The task in this entry is to find, among 11 point defects in crystals that contain molybdenum, one whose defect formation energy is 3.59 eV within 0.10 eV. Each candidate is calculated separately with PBEsol in GPAW.

For each candidate, the table gives its maximum shift of a host atom from earlier calculations.

```
candidate   crystal structure                                                            defect  max. shift of a host atom (Å)
Mo4Se7S                     –                 Se vacancy (site 1 of 3), sheet, cell of 35 atoms                           0.10
W3MoSi6Ge2                 Pm   Si vacancy (next to 4 Ge, 1 Mo, 1 Si and 4 W), cell of 23 atoms                           0.17
MoSi2C3                  P3m1                  C-on-Si antisite (site 1 of 4), cell of 48 atoms                           0.23
W2MoSe2S4                   –                  S vacancy (site 2 of 4), sheet, cell of 26 atoms                           0.08
WMoSi2Ge2                P4mm  Ge-on-Si antisite (next to 5 Ge, 4 Mo and 1 W), cell of 24 atoms                           0.02
W3MoSi7Ge                Pmm2                 Ge-on-Si antisite (site 1 of 5), cell of 24 atoms                           0.03
Mn2MoSi               Heusler                               Mn-on-Si antisite, cell of 32 atoms                           0.01
GaMo2C               P6_3/mmc                                      Mo vacancy, cell of 31 atoms                           0.10
AlMoB                    Cmcm                                      Al vacancy, cell of 29 atoms                           0.23
MoSiC2                 P6_3mc               C vacancy (next to 1 Mo and 3 Si), cell of 31 atoms                           0.43
NbMoGe4                Pmc2_1                                 Nb interstitial, cell of 25 atoms                           0.38
```

The choice is guided by a trend seen earlier for point defects in crystals that contain molybdenum. Where the maximum shift of a host atom is larger, the defect formation energy is mostly higher as well.

Beginning with the Mo vacancy in GaMo2C, I get 1.44 eV. The result stays under the target, so the next candidate should have a larger maximum shift of a host atom. For the Nb interstitial in NbMoGe4, with 0.38 Å, I get 3.60 eV. The search is complete after two runs, since this is the crystal sought.